Runs with MACE-MPA-0 in MACE 0.3.16 are used to find the biaxial strain in the (001) plane at which the strain normal to the plane of MnPt3O8 (C2/m) equals 1.8 % within 0.2 %. Calculations are available only at the following settings: -1.5, -0.75, +0.75 and +1.5 %.

We start at +0.75 % and obtain -0.9 %. So far the result is too low. It is known that a crystal that is stretched in a plane usually gets thinner across it. The search therefore continues with -1.5 % and obtains 1.7 %. That falls within the tolerance, which ends the search. It took two runs in total.